Which of the crystals that contain gallium has the wanted effective hole mass

I want to find which of 9 crystals that contain gallium has an effective hole mass of 1.98 mₑ, within 0.07 mₑ. I calculate the effective hole mass one candidate at a time with PBE in FLEUR. Before these calculations I relaxed the structures with PBEsol. From earlier calculations I already have the band gap for every candidate, listed below.

\begin{tabular}{lrr}
\hline
candidate & structure & band gap (eV) \\
\hline
Ga2O3 & R-3c & 2.75 \\
LuGa2InO6 & P-3m1 & 1.80 \\
SrLaGaO4 & I4mm & 3.35 \\
Al2GaAs3 & I-4m2 & 1.30 \\
AlGaS3 & R3c & 1.67 \\
Ga2In3N5 & C2/m & 0.39 \\
YGa2InO6 & P-3m1 & 1.99 \\
Al2GaN3 & I4/mmm & 2.61 \\
YScGaN3 & P3m1 & 0.80 \\
\hline
\end{tabular}

In earlier results for crystals that contain gallium, the band gap and the effective hole mass mostly rise together, with a larger band gap usually meaning a larger effective hole mass. This guides my choice. My first calculation is for YScGaN3. The result is 0.65 mₑ. That is too low, so I take a crystal with a larger band gap: YGa2InO6, with 1.99 eV. It gives 2.03 mₑ. This crystal meets the target within the tolerance, and I stopped after two runs.